Searching crystals that contain aluminium for a target band gap

Which of these 11 crystals that contain aluminium has a band gap of 0.69 eV, to within 0.10 eV? We find out by calculating candidates one after another with LDA in VASP 6.6.1. The geometries were taken as relaxed with PBE, a different method from the one used for these results.

The table gives the mean atomic mass of each candidate, which is known in advance.

```
candidate          mean atomic mass (u)
Al2CoNi (P4/mmm)                  42.90
AlIn4Sb3P2 (R3m)                  91.35
Sc2Al3BN6 (Cm)                    22.14
AlIn3Bi2As2 (Cm)                 117.41
La2YAlO6 (P4/mmm)                 48.97
AlGa2In2P5 (R3m)                  55.09
Al2S3 (R-3c)                      30.03
Al2CoCu (Cmme)                    44.11
MgHfAl2O6 (R32)                   35.28
YSc3AlGaN6 (C2)                   33.71
TiAlNi2 (Heusler)                 48.06
```

For crystals that contain aluminium, earlier results point to a trend: as the mean atomic mass goes up, the band gap mostly goes down. So a higher mean atomic mass suggests a smaller band gap, and we pick accordingly.

The first candidate is AlIn3Bi2As2, and its band gap comes out at 0.00 eV. Below target, so on to AlIn4Sb3P2, where the mean atomic mass is lower (91.35 u). It gives 0.00 eV. We fell short, so the next pick has a lower mean atomic mass. That is AlGa2In2P5, with 55.09 u, giving 0.71 eV. This crystal fits the requirement, which wraps up the search after three runs.